This search asks which share of Nb replaced by Ta gives LiNbGeO5 (Pnma) a formation energy of -2.21 eV/atom, with a tolerance of 0.01 eV/atom. The answer comes from a series of calculations with PBE in CP2K. Only 0, 25, 50, 75 and 100 % are available as settings for the runs, and any answer must be chosen from among them.

To get started, we calculate at 0 % and obtain -2.18 eV/atom. Since the first run sat at the edge of the available settings and its value was too high, all remaining candidates lie on one side. Of these, 50 % comes next, and it gives -2.25 eV/atom. From a linear estimate based on the latest two runs, the target should be reached at about 21 %. We choose 25 % as the nearest setting and obtain -2.21 eV/atom. That result is close enough to the target, -2.21 eV/atom, and the search ends after three runs.